Calculations with GFN1-xTB in tblite 0.8.0 were used to find the biaxial strain in the (0001) plane that brought the density of TaWMo2Se8 (P3m1) to 8.74 g/cm³, within 0.03 g/cm³. Runs were possible only at -2, -1, 0, +1 and +2 %.

A first calculation at +1 % gave 8.35 g/cm³. Since the value was too low and stretching a crystal usually lowers its density, the setting was moved to -1 %. That run gave 8.65 g/cm³. A straight line through the last two runs reached the target at about -1.6 %. The nearest available setting was -2 %, which gave 8.80 g/cm³. Between the neighbouring settings -2 % and -1 % the result crossed the target, 8.74 g/cm³, but neither run landed within the tolerance. Best result: -2 %, giving 8.80 g/cm³. A straight-line estimate placed the target near -1.6 %.

Each run described above is listed here in the order it was done.

| strain (%) | density (g/cm³) |
|---|---|
| 1 | 8.35 |
| -1 | 8.65 |
| -2 | 8.80 |